Searching films that contain lead for a target minimum direct gap

The task is to find, among 9 films that contain lead, one with a minimum direct gap of 2.453 eV within 0.060 eV. Candidates are calculated one after another using PBE in VASP 6.6.1. Earlier calculations give the mean nearest-neighbour distance of each candidate, as listed in the table below.

```
candidate        crystal structure    film  mean nearest-neighbour distance (Å)
CdPbTeSe(11-20)                R3m   4.4 Å                                2.706
Pb3TeSe2(010)                 C2/m  20.2 Å                                3.030
Pb5Se2S3(100)                 Imm2   8.6 Å                                2.784
MgPb2Te2Se(110)               I4mm   9.4 Å                                2.917
Pb5Se4S(010)                  Immm  12.4 Å                                2.869
MgBe2Pb2S5(100)               C2/m   6.4 Å                                2.300
K2Pb2SbP(11-20)               P3m1   4.4 Å                                2.926
PbSbAsO6(11-20)               P312   7.8 Å                                1.916
GePb(110)              zinc blende   4.6 Å                                2.773
```

Earlier results for films that contain lead show that those with a larger mean nearest-neighbour distance mostly have a smaller minimum direct gap, and we use this to guide the choice.

For Pb5Se2S3(100), the first candidate, the calculated minimum direct gap is 1.435 eV. The result is below the target, so we move to a crystal with a smaller mean nearest-neighbour distance. We choose MgBe2Pb2S5(100) (2.300 Å), which gives 1.478 eV. This is too low, so the next candidate should have a smaller mean nearest-neighbour distance: PbSbAsO6(11-20), with 1.916 Å. It gives 2.462 eV. As this falls within the tolerance, the search ends with this crystal, after three runs in total.